**Selecting from crystals of four elements by density**

The aim is to find, among 11 crystals of four elements, a crystal whose density is 8.1 g/cm³ within 0.1 g/cm³. Each candidate is calculated in turn with PBE+D3(BJ) in the unnamed code. The table gives the mean atomic mass, already known, for every candidate.

```json
[
  {"candidate": "W3MoS2O6", "structure": "Cm", "mean atomic mass (u)": 67.3},
  {"candidate": "NbReSe2S2", "structure": "P-6m2", "mean atomic mass (u)": 83.5},
  {"candidate": "Ga2In2TeS3", "structure": "R3m", "mean atomic mass (u)": 74.1},
  {"candidate": "Al2B2SbN3", "structure": "Pmm2", "mean atomic mass (u)": 29.9},
  {"candidate": "Ta2WMoS8", "structure": "Cm", "mean atomic mass (u)": 74.8},
  {"candidate": "GaInTeSe", "structure": "P-6m2", "mean atomic mass (u)": 97.8},
  {"candidate": "Li2Ga2Se3S", "structure": "P3m1", "mean atomic mass (u)": 52.8},
  {"candidate": "Mo2TeSe2S", "structure": "P3m1", "mean atomic mass (u)": 84.9},
  {"candidate": "Sr2ZrHfO6", "structure": "P4/mmm", "mean atomic mass (u)": 54.1},
  {"candidate": "NbW3Te3S5", "structure": "Cm", "mean atomic mass (u)": 99.0},
  {"candidate": "GeSn2Se3S3", "structure": "P3m1", "mean atomic mass (u)": 71.5}
]
```

Earlier results for crystals of four elements show that those with a higher mean atomic mass mostly have a higher density, and this guides the choice.

The first calculation, for Mo2TeSe2S, gives 7.0 g/cm³. That lies below the target. Choosing a higher mean atomic mass leads to NbW3Te3S5, at 99.0 u, which gives 8.1 g/cm³. The answer is NbW3Te3S5, with 8.1 g/cm³, after two runs.